Among 8 crystals of two elements, we look for one with a transverse speed of sound of 1.92 km/s, to within 0.05 km/s. Candidates are calculated one after another with bond-order in LAMMPS. The mean atomic mass of each candidate is already known and is listed below.

| candidate | mean atomic mass (u) |
|---|---|
| GaAs (wurtzite) | 72.3 |
| CdSe (zinc blende) | 95.7 |
| GaAs (zinc blende) | 72.3 |
| ZnTe (wurtzite) | 96.5 |
| CdTe (wurtzite) | 120.0 |
| ZnTe (zinc blende) | 96.5 |
| CdTe (P3_121) | 120.0 |
| CdTe (zinc blende) | 120.0 |

The choice of candidate rests on a trend from earlier results for crystals of two elements. Those with a higher mean atomic mass mostly show a lower transverse speed of sound.

The first candidate is CdTe (wurtzite), with a transverse speed of sound of 1.64 km/s. This is too low, so the next candidate has a lower mean atomic mass: ZnTe (zinc blende), at 96.5 u. It gives 1.90 km/s. That meets the tolerance. The search ends here after two runs.